This search looks for the pressure that gives SiO2 (P3_121) a lattice parameter a of 4.844 Å, within 0.020 Å. All runs use PET-OMAD-S in UPET 0.3.1. The available settings are 0, 2, 4 and 8 GPa, and no others can be run.

Our first run is at 4 GPa, with a result of 4.774 Å. Given that pressure usually shortens the lattice parameters, and with the last value too low, the search moves on to 0 GPa. That run gives 4.957 Å. The last two runs, joined by a straight line, point to about 2.5 GPa. So we take 2 GPa, the closest available setting, which gives 4.855 Å. This falls inside the tolerance, so the search is finished.